## Which of the crystals that contain aluminium has the wanted minimum optical phonon frequency

WC calculations in SIESTA are used to find, among 12 crystals that contain aluminium, one with a minimum optical phonon frequency of 138 cm⁻¹. A result within 9 cm⁻¹ counts as a match. Candidates are calculated one by one. For each candidate, the volume per atom is known from earlier calculations. The values follow.

```
candidate    structure  volume per atom (Å³)
Al2GaAs3          P3m1                23.263
AlIn2SbAs2        Imm2                28.842
AlIn3Sb4         P-43m                33.645
AlInSbP          P-4m2                27.437
LiAl             Fd-3m                16.013
Al2CoCu         P4/mmm                12.198
MgAlSi          P4/nmm                18.069
NbAlO4            P2/c                10.081
TiAl3       Cu3Au type                15.525
Al3Cd            P-6m2                17.637
AlB2            P6/mmm                 8.635
AlAs          wurtzite                23.288
```

For crystals that contain aluminium, the minimum optical phonon frequency mostly falls as the volume per atom rises. Earlier results show this. The choice of the next candidate follows it. AlInSbP is calculated first. It gives 44 cm⁻¹. The result is below the target. The next candidate should have a smaller volume per atom. MgAlSi, at 18.069 Å³, gives 135 cm⁻¹. This crystal is the match. The search took two runs.